The transverse strain of Mo2SeS3 (P3m1) as a function of the strain along [1-100] under uniaxial stress

We seek the strain along [1-100] under uniaxial stress at which Mo2SeS3 (P3m1) has a transverse strain of -0.196 %. A deviation of 0.020 % is accepted. The transverse strain is calculated with MACE-MPA-0+D3(BJ), using MACE. Runs are possible at -1, -0.5, +0.5 and +1 %, and at no other setting.

The first setting is -1 %. It gives 0.224 %. The current value is too high. We recall that a crystal that is stretched in one direction usually shrinks across it. This points to +0.5 % as the next setting, and the calculation gives -0.100 %. A linear estimate from the last two results points to about +0.94 %. We take the closest setting, +1 %, and obtain -0.194 %. The target is reached at +1 %, with -0.194 %. In total, three runs were needed.